At which pressure does the minimum optical phonon frequency of ScAgSe2 (P-3m1) reach 67.3 cm⁻¹, within 0.6 cm⁻¹? PBEsol calculations in VASP are used to find out. Runs are available only at 0, 1, 2 and 3 GPa.

A first calculation at 2 GPa yields 71.0 cm⁻¹. The value exceeds the target. With a single point the direction is unknown, so the next run is at 0 GPa, giving 63.4 cm⁻¹.

The last two results, joined by a straight line, point to about 1.0 GPa. We run the nearest available setting, 1 GPa, and obtain 67.3 cm⁻¹. This meets the target of 67.3 cm⁻¹ within the allowed deviation. No further runs are needed.